Using LDA in FLEUR, we calculate the band gap of HgS (P3_221) at several settings of the biaxial strain in the (0001) plane, looking for the one that gives 1.034 eV within 0.009 eV. The structures used here were relaxed beforehand with PBE+D3(BJ), another method. Runs are available at -3, -2, -1 and 0 % and at no other settings.

Our starting point is 0 %, which gives 1.093 eV. The value from the first run, made at the end of the range, is too high. The remaining settings all lie on one side, so -1 % comes next. It yields 1.032 eV. We are now close enough to the target of 1.034 eV, and the search is complete after two runs. Exactly 1.034 eV would come at roughly -0.97 %, as interpolation between the runs shows.